# Share of N replaced by P required for a chosen volume per atom in Al2GaInN4 (Pm)

We looked for the share of N replaced by P that brings the volume per atom of Al2GaInN4 (Pm) to 12.371 Å³ (tolerance 0.500 Å³), calculating with PBE in VASP. Calculations can only be run at the following settings: 0, 25, 50, 75 and 100 %.

A first calculation at 50 % yields 16.592 Å³. Too high, but a single run gives no direction, so we added a run at 100 %. It gives 22.157 Å³. This went in the wrong direction. Turning to the other side, the run at 25 % gives 15.667 Å³. Right direction, not far enough: the run at 0 % yields 12.210 Å³. That is within the tolerance of the target, so the search stops here.